So, for Si3Sn (P3m1), we're looking for the thickness of a hydrogen-capped film with (11-20) faces where the electron affinity comes out at 2.4 eV, within 0.1 eV. Each run is an LAK calculation in VASP. Before any of these calculations, the crystal structures had been relaxed with r2SCAN, which is another method. Before guessing, remember that the setting can only be 4, 6, 8 and 10 Å, because those are the runs we are able to do.

First we try 10 Å, which gives 3.1 eV. Look at where we started: an end of the range, and the value was already too high. Only one direction is left, so we go to 8 Å, which gives 3.0 eV. We moved toward the target but fell short. Continuing in the same direction to 4 Å gives 2.4 eV. That is within the tolerance, so we stop.